We want to find, among 9 crystals that contain scandium, a crystal whose band gap is 4.431 eV, allowing 0.100 eV. The band gap is calculated for one candidate after another with optB88-vdW in VASP 6.6.1. Before these calculations, the structures had been relaxed with a different method, r2SCAN. Each candidate's mean atomic mass is known in advance. Here they are.

| candidate | structure | mean atomic mass (u) |
|---|---|---|
| MgSc2GeO6 | P2_1/c | 28 |
| Sc2AlGaN4 | P3m1 | 30 |
| YScO3 | R-3c | 36 |
| Sc2AlGaO6 | Cm | 28 |
| ScInCu2O4 | P-3m1 | 44 |
| Sc2SiGeO7 | Cm | 28 |
| Sc3In2N5 | Immm | 43 |
| Sc2Se3 | Immm | 65 |
| Sr2ScTaO6 | P4/mmm | 50 |

In earlier results for crystals that contain scandium, the mean atomic mass and the band gap mostly move in opposite directions: a higher mean atomic mass tends to come with a smaller band gap. This informs which candidate we take.

First we calculate Sr2ScTaO6 and obtain 1.371 eV.

The result falls short of the target. Next comes MgSc2GeO6, with a lower mean atomic mass of 28 u, and it gives 4.433 eV.

So this is the crystal in question, and no further candidates need to be checked.